Calculations with PET-OMat-S (UPET 0.3.1) are used to find the thickness of a film with (010) faces that brings the surface energy of Hf3TiN2 (Amm2) to 2.02 J/m², within 0.01 J/m². Calculations are available only at the following settings: 3.7, 7.5, 11.2 and 15 Å.

At 3.7 Å, the initial calculation yields 2.20 J/m². With the first result, obtained at the end of the range, exceeding the target, the remaining candidates all lie on one side. 7.5 Å follows and yields 2.05 J/m².

Since the previous step was too small, the next setting is 11.2 Å, with 2.02 J/m². This agrees with the target within the tolerance. The search ends after three runs.